## Search over pressure for a target volume per atom in GaCu3N (Pm-3m)

At which pressure does the volume per atom of GaCu3N (Pm-3m) come to 12.193 Å³, within 0.040 Å³? PBE calculations in the unnamed plane-wave code were used to find out. No runs could be made outside the settings 0, 2.5, 5, 7.5 and 10 GPa.

A first calculation at 2.5 GPa returned 12.407 Å³. Because pressure lowers the volume per atom, and because the value so far was too high, the search continued with 7.5 GPa. This run gave 11.977 Å³. A straight-line estimate through the last two results gave roughly 5.0 GPa. Rounded to the nearest available setting, 5 GPa, this yielded 12.181 Å³. This was within the tolerance, and the search ended after three runs.